### Selecting from crystals of space group R-3m by band gap

Target: a band gap of 2.6 eV within 0.2 eV, among 14 crystals of space group R-3m. Each candidate is calculated in turn with PBE0@PBE in GPAW. Before these calculations, all structures were relaxed with PBEsol.

Candidates and their known mean atomic mass:

```
candidate  mean atomic mass (u)
CsYTe2                    119.3
InAgO2                     63.7
Sr2SO                      55.8
Ca3P2O8                    23.9
LiAlO2                     16.5
Hf3Sn3N8                   71.7
Na4HgP2                    50.6
CsNaI2O8                   44.8
LiGaO2                     27.2
YInN2                      57.9
ZrSn3S8                    58.7
Ba3P2O8                    46.3
MgZnSe2                    61.9
Sr3P2O8                    34.8
```

Previous results for crystals of space group R-3m mostly pair a higher mean atomic mass with a smaller band gap, and candidates are chosen accordingly.

The first candidate, Ca3P2O8, gives 8.4 eV.

The result is too high, which points to a higher mean atomic mass. The next candidate is therefore Hf3Sn3N8, with a mean atomic mass of 71.7 u, and it gives 3.7 eV.

Above the target, so a higher mean atomic mass is tried next. CsYTe2, at 119.3 u, gives 2.6 eV.

This crystal is the one looked for, and the search ends here.